What biaxial strain in the (10-10) plane gives Mg6SeS5 (P3m1) the strain normal to the plane we want?

The question here is which biaxial strain in the (10-10) plane brings the strain normal to the plane of Mg6SeS5 (P3m1) to −1.8 %, within 0.2 %. We answer it with SevenNet-0 calculations in SevenNet. Results can be obtained for -2, -1, +1 and +2 % and nothing in between.

The first run, at +1 %, gives −0.9 %.

Physics gives a clear hint here, since a crystal that is stretched in a plane usually gets thinner across it. As the value so far is too high, the next step is +2 %, which yields −1.8 %.

This meets the target of −1.8 % within the tolerance, so no further runs are needed. In all, the search took two runs.